This example asks at which pressure the lattice parameter c of HfSi3C4 (P3m1) equals 10.6342 Å, to within 0.0050 Å. We answer it by calculations in Quantum ESPRESSO with PBE. Calculations are available only at the following settings: 0, 1.5, 3 and 6 GPa.

We start at 0 GPa and obtain 10.6572 Å.

The value so far is too high. Since pressure usually shortens the lattice parameters, the next setting should lie on the side this indicates, so we try 3 GPa. It gives 10.6054 Å.

Taking the last two runs and joining them with a straight line, we expect the target at roughly 1.3 GPa. The closest available setting, 1.5 GPa, gives 10.6307 Å.

The search therefore ends after three runs, since the result is within the tolerance.

The following table gathers every run from this section, in the order in which it was performed.

| pressure (GPa) | c (Å) |
|---|---|
| 0 | 10.6572 |
| 3 | 10.6054 |
| 1.5 | 10.6307 |